Which of 9 crystals of four elements reaches a Young's modulus of 247.87 GPa, within 8.00 GPa? Each candidate is calculated in turn with r2SCAN in VASP. The table below lists the volume per atom of every candidate, taken from earlier calculations.

<table>
<tr><th>candidate</th><th>structure</th><th>volume per atom (Å³)</th></tr>
<tr><td>MgHg2Te2S</td><td>P3m1</td><td>31.455</td></tr>
<tr><td>HfMnIrGe</td><td>F-43m</td><td>14.576</td></tr>
<tr><td>Al2CuAgTe4</td><td>I-4</td><td>28.978</td></tr>
<tr><td>SrNb2PbO6</td><td>Fm-3m</td><td>13.270</td></tr>
<tr><td>TiAlFeCo</td><td>F-43m</td><td>11.957</td></tr>
<tr><td>Mg2AlGa3O8</td><td>R-3m</td><td>10.156</td></tr>
<tr><td>Cd2Si2Sb3As</td><td>C2</td><td>28.693</td></tr>
<tr><td>ScAlGa2O6</td><td>R3</td><td>9.918</td></tr>
<tr><td>Pb4Te2SeS</td><td>Pmmm</td><td>31.714</td></tr>
</table>

In crystals of four elements, as earlier results show, the Young's modulus mostly falls as the volume per atom rises, being lower where the volume per atom is larger, and the choice follows this.

1. The first candidate is TiAlFeCo, with a Young's modulus of 359.44 GPa.
2. Too high. Moving to a larger volume per atom, the next candidate is HfMnIrGe (14.576 Å³), which gives 245.38 GPa.

This crystal matches the target, and the search ends here.